At which shear strain between [110] and [001] does the band gap of BN (zinc blende) reach 5.396 eV? A deviation of 0.005 eV is allowed. The runs use TASK in VASP. A separate method was used for the structures. They were relaxed with HSE06 first. The settings at which a calculation may be performed are restricted to 0, +0.75, +1.5 and +2.25 %.

Start at +2.25 %. The result is 5.330 eV. An end setting was tried first, and the value was too low. The remaining settings all lie on one side of it. Next comes +1.5 %, which gives 5.364 eV. A straight line through the last two runs reaches the target at about +0.79 %. The nearest available setting is +0.75 %. It gives 5.396 eV. This is within the tolerance. The search ends here.